Control of the mean nearest-neighbour distance of Sr2ZrNbO6 (I4/m) through the biaxial strain in the (100) plane

At which biaxial strain in the (100) plane does the mean nearest-neighbour distance of Sr2ZrNbO6 (I4/m) come to 2.1337 Å, within 0.0020 Å? We answered this with LDA calculations in SIESTA. Only -2.4, -1.2, 0, +1.2 and +2.4 % are available as settings for the runs.

We started at +1.2 %. This gives 2.1369 Å.
It is known that stretching a crystal usually moves its atoms apart. The result so far was too high, so the next setting was -1.2 %. This gave 2.1149 Å.
The results at -1.2 % and +1.2 % bracket the target. A run at 0 %, between them, gives 2.1290 Å.
No setting met the tolerance. The target of 2.1337 Å lies between the results for 0 % and +1.2 %, which are neighbouring settings, but neither result is close enough. The closest is +1.2 %, with 2.1369 Å. A straight line between the two results reaches the target at about +0.7 %.